**Finding a crystal with a chosen elastic constant C11 among crystals that contain aluminium**

We search 16 crystals that contain aluminium for an elastic constant C11 of 96.34 GPa, within 9.00 GPa. Each candidate needs its own calculation. These use SevenNet-l3i5 in SevenNet. The table below lists the formation energy of each candidate from earlier calculations.

```
candidate	structure	formation energy (eV/atom)
Al4CuRu	I422	-0.410
Al2GaAsN4	P-42m	-0.523
ZnAlCu12Bi2	P-6m2	0.095
YSc2AlN4	I4/mmm	-1.565
Ti2AlRu	P4/mmm	-0.580
AlGaIn2O6	R3	-1.956
AlInS3	R32	-0.752
YSc2AlO6	P-6m2	-3.200
AlGaFePd	P4mm	-0.524
Y2ScAlN4	I4/mmm	-1.387
Sr2AlBiO6	P4/mmm	-2.163
NbAlRu2	P4/mmm	-0.540
Al2GaInO6	P-3m1	-2.316
AlNi5As	P4/mmm	-0.367
Sc2TiAlO6	P4/mmm	-2.743
AlGaInAs3	P3m1	-0.340
```

For crystals that contain aluminium, earlier results link two properties. A higher formation energy mostly comes with a lower elastic constant C11. We pick candidates with this in mind. First comes Sc2TiAlO6. The calculated elastic constant C11 is 306.31 GPa. The last result is too high. We therefore try AlGaInAs3, whose formation energy of -0.340 eV/atom is higher. This gives 96.63 GPa. The tolerance is met. We have found the crystal we were looking for.